### Selecting among crystals that contain beryllium by minimum direct gap

This section records a search among 11 crystals that contain beryllium for one with a minimum direct gap of 3.8 eV, with a tolerance of 0.1 eV. Candidates are calculated one after another with PBE using SIESTA 5.4.2. Values of the formation energy for all candidates, obtained in earlier calculations, are collected in the table below.

| candidate | structure | formation energy (eV/atom) |
|---|---|---|
| BaBeSe2 | P3m1 | -0.91 |
| BeSiN2 | P3m1 | -1.16 |
| Be3CdSe2S2 | P3m1 | -0.75 |
| MgBe3O4 | P3m1 | -2.51 |
| LiBeAs | P4/nmm | -0.48 |
| ZnBe3Hg2Te6 | P3m1 | -0.17 |
| ZnBeS2 | P3m1 | -0.85 |
| Zn2BeO3 | Imm2 | -1.84 |
| MgBeO2 | P3m1 | -2.52 |
| K2Be2SbAs | P-6m2 | -0.28 |
| Be3HgO4 | Amm2 | -1.99 |

The choice is guided by earlier results for crystals that contain beryllium: within that group, those with a higher formation energy mostly show a smaller minimum direct gap.

For LiBeAs, the first candidate, the minimum direct gap comes out at 1.4 eV.

Since the result falls short of the target, Be3HgO4 is chosen next for its lower formation energy of -1.99 eV/atom. Its value is 1.3 eV.

This goes against the rule of thumb: Be3HgO4 lies further from the target, showing that formation energy is not the whole story. The search goes on. Since the result falls short of the target, MgBeO2 is chosen next for its lower formation energy of -2.52 eV/atom. Its value is 3.8 eV.

Being within the tolerance, this crystal satisfies the search, and no further candidates are examined.